The task is to find, among 14 crystals of space group P-3m1 that contain nitrogen, one whose density is 11.400 g/cm³, within 0.400 g/cm³. Candidates are calculated one after another with rev-vdW-DF2 in VASP. Here are the candidates with their known mean atomic masses:

| candidate | mean atomic mass (u) |
|---|---|
| TiMoN2 | 43.0 |
| Ga2PN | 46.1 |
| ZrMoN2 | 53.8 |
| B2SbN3 | 30.9 |
| BSbN2 | 40.1 |
| AlBN2 | 16.5 |
| Al2PN | 24.7 |
| AlB2N3 | 15.1 |
| TiN2O6F2 | 19.1 |
| WMoN2 | 77.0 |
| ScBN2 | 20.9 |
| FeBN2 | 23.7 |
| In2PN | 68.7 |
| HfMoN2 | 75.6 |

The choice is guided by earlier results for crystals of space group P-3m1 that contain nitrogen, where a higher mean atomic mass mostly went along with a higher density.

We start with BSbN2. Its density comes out as 4.746 g/cm³.

The result is below the target, which points to a crystal with a higher mean atomic mass. For WMoN2, with a mean atomic mass of 77.0 u, the value obtained is 12.691 g/cm³.

From the last two results, a linear estimate places the target at a mean atomic mass of about 71.0 u. Among the candidates left, In2PN with 68.7 u is nearest. It gives 6.707 g/cm³.

A straight line through the last two results puts the target at a mean atomic mass of about 75.2 u. Of the remaining candidates, HfMoN2 comes closest, with 75.6 u, and gives 11.557 g/cm³.

This is the crystal we were looking for, so the search ends here.